Task: find the biaxial strain in the (0001) plane at which NbN (WC type) has a mean nearest-neighbour distance of 2.253 Å, within 0.001 Å. The runs use SevenNet-0 in SevenNet. The available settings are 0, +0.75, +1.5 and +2.25 %, and no others.

At 0 %, the first run gives 2.247 Å. The current value is too low. Physics tells us that stretching a crystal usually moves its atoms apart. This points to +0.75 %, which gives 2.253 Å. Result: +0.75 % gives 2.253 Å. This is close enough to 2.253 Å. In total, two runs were made.